Search over pressure for a wanted mean nearest-neighbour distance of SrSe (rock salt)

The question addressed is which pressure gives SrSe (rock salt) a mean nearest-neighbour distance of 3.0699 Å to within 0.0070 Å. The answer comes from a series of PBE calculations in VASP. Runs are possible only at the following settings: 0, 2, 4 and 8 GPa.

The initial run is made at 0 GPa and returns 3.1515 Å.

The latest result is too high. The next setting is taken from the side indicated by the fact that pressure usually brings the atoms closer together, so the search proceeds to 2 GPa, where the value is 3.1056 Å.

A linear estimate based on the last two runs gives about 3.6 GPa, and the run at the nearest available setting, 4 GPa, results in 3.0671 Å.

The value is close enough to the target, and the workflow ends the search at this point.